The question was which of 10 crystals of space group P3m1 has a volume per atom of 32.172 Å³, within 0.800 Å³. I calculated the volume per atom one candidate at a time with LDA in CP2K. The table gives the mean atomic mass, known beforehand, for each candidate.

```
candidate,mean atomic mass (u)
Zn2CdTe3,104
GaB2Sb3,76
Bi3Te2Se,160
AgInTe2,119
AlB5P2N4,17
AlGa3P4,45
Ga4AsN3,49
In3As2N,85
TiSiC2,25
B3SbAs2N2,42
```

To choose, I relied on what earlier results show for crystals of space group P3m1: where the mean atomic mass is higher, the volume per atom is mostly larger too.

Starting with Zn2CdTe3, I got a volume per atom of 29.335 Å³.

Since the result was too low, I moved to a crystal with a higher mean atomic mass, AgInTe2 (119 u), and got 32.725 Å³.

Since this is within the tolerance, this crystal is the answer, found after two runs.